The minimum direct gap across crystals that contain sulfur and the search for a chosen value

The question addressed here is which of 9 crystals that contain sulfur has a minimum direct gap of 5.6 eV, within 0.1 eV. The minimum direct gap is calculated with TASK in VASP 6.6.1 for one candidate at a time. The crystal structures used in these calculations had previously been relaxed with PBEsol.

Each candidate's mean atomic mass is available beforehand and is given in the following table.

```
candidate         mean atomic mass (u)
Cd5Te2Se2S (R3m)                100.73
AgGaS2 (I-42d)                   60.43
Sn2PbS3 (P-3m1)                  90.13
KHS (Pmc2_1)                     24.06
GaAuS2 (I-42d)                   82.70
GaCuS2 (I-42d)                   49.35
Zn5Te2Se2S (R3m)                 77.21
NaGaS2 (I-42d)                   39.21
Hf2SN2 (Immm)                    83.41
```

Earlier results for crystals that contain sulfur show that those with a higher mean atomic mass mostly have a smaller minimum direct gap, and this trend guides the choice of candidates.

The search opens with GaAuS2, for which the minimum direct gap comes to 0.9 eV.

Since this is too low, a crystal with a lower mean atomic mass is taken next: KHS, with a mean atomic mass of 24.06 u, which gives 5.6 eV.

This crystal is therefore the one that was sought, and the search ends here.